At what biaxial strain in the (001) plane does the density of InN (zinc blende) reach 6.68 g/cm³, within 0.01 g/cm³? Calculations with PBE in CP2K 2026.2 answer this. Only -2.4, -1.6, -0.8 and 0 % can be used as settings.

The first run, at -0.8 %, gives 6.58 g/cm³. The last result was too low. The choice of the next setting follows from the fact that stretching a crystal usually lowers its density. That setting is -2.4 %. It yields 6.67 g/cm³. That is within the allowed distance from 6.68 g/cm³. The search is complete.